### A worked example: setting the band gap of SiC (P6_3mc) through the biaxial strain in the (0001) plane

Here the aim is to adjust the biaxial strain in the (0001) plane until the band gap of SiC (P6_3mc) comes within 0.020 eV of 1.956 eV. Each run is a calculation with LDA in Quantum ESPRESSO. The calculations can be carried out only at the following settings: -3.6, -2.4, -1.2 and 0 %.

Our starting point is 0 %, which gives 2.185 eV. Since the first run sat at the edge of the available settings and its value was too high, the remaining settings all lie on one side. Of these, -1.2 % is tried next and gives 2.087 eV. The last two runs define a straight line, which crosses the target at approximately -2.8 %. At the nearest available setting, -2.4 %, we obtain 1.967 eV. This lies within the tolerance, and we stop the search at this point.